# A chosen density of states near the Fermi level sought among crystals of space group C2/m that contain silicon

The question was which of 8 crystals of space group C2/m that contain silicon has a density of states near the Fermi level of 0.257 states/eV per atom, within 0.007 states/eV per atom. The density of states near the Fermi level was calculated with PBE in FLEUR MaX-R8.1, for one candidate at a time.

Known values of the mean atomic mass for all candidates are listed below.

| candidate | mean atomic mass (u) |
|---|---|
| NbW2Si6 | 69.9 |
| TaWSi4 | 79.5 |
| NbV2Si6 | 40.4 |
| Ti2SiGe | 49.1 |
| HfW2Si6 | 79.4 |
| Ta2NbSi6 | 69.3 |
| TaReSi4 | 79.9 |
| TaW2Si6 | 79.7 |

Among crystals of space group C2/m that contain silicon, earlier results indicate that the density of states near the Fermi level is mostly lower where the mean atomic mass is higher. This served as a guide in the search.

1. A value of 0.240 states/eV per atom was obtained for TaWSi4, the first candidate.
2. Too low a result was obtained, and the next candidate, HfW2Si6, was picked for its lower mean atomic mass of 79.4 u. Its result is 0.220 states/eV per atom.
3. The rule of thumb did not hold for HfW2Si6: its result lies further from the target. So more than the mean atomic mass counts, and further candidates were calculated. To bring the result up, NbW2Si6 was taken next, as its mean atomic mass of 69.9 u is lower. It gave 0.256 states/eV per atom.

The target of 0.257 states/eV per atom is met within the tolerance, so this crystal is the one that was sought.